At which biaxial strain in the (0001) plane does Cu (hcp) attain a mean nearest-neighbour distance of 2.5148 Å, within a tolerance of 0.0006 Å? Calculations with PBEsol in VASP are used to answer this. Calculations are available only at the following settings: 0, +1.5, +3 and +4.5 %.

The search begins at 0 %, where the result is 2.5229 Å.

At the extreme setting used first, the computed value is too high. The remaining settings lie on a single side, and +3 % is taken next. It gives 2.5146 Å.

The result matches the target within the tolerance, and the workflow stops after two runs.